This search goes through 11 crystals of space group C2/m until one reaches a minimum direct gap of 2.609 eV within 0.100 eV. Calculations use HSE06 in the unnamed code, one candidate at a time.

The table lists the mean nearest-neighbour distance of each candidate, taken from earlier calculations.

```
candidate      mean nearest-neighbour distance (Å)
Ba2Cu2O3                                    1.9952
SrW2O6                                      1.9593
Ba2SrCaLi4Bi4                               3.0556
Sn5PbTe6                                    3.1678
Mg5SeS4                                     2.5827
Ba2YTaO6                                    2.1741
AlGa2Au3O6                                  1.9789
Y2C3N6                                      1.4197
Sc2Ga2InN5                                  2.1500
AlWS4                                       2.3116
MgBi2O6                                     2.0142
```

The choice of candidate follows a trend seen in earlier results for crystals of space group C2/m: a larger mean nearest-neighbour distance mostly comes with a smaller minimum direct gap.

For Y2C3N6, the first candidate, the calculated minimum direct gap is 3.797 eV.

That is too high, so a crystal with a larger mean nearest-neighbour distance comes next: SrW2O6, with a mean nearest-neighbour distance of 1.9593 Å. It gives 2.627 eV.

The search therefore ends here, with this crystal as the one sought.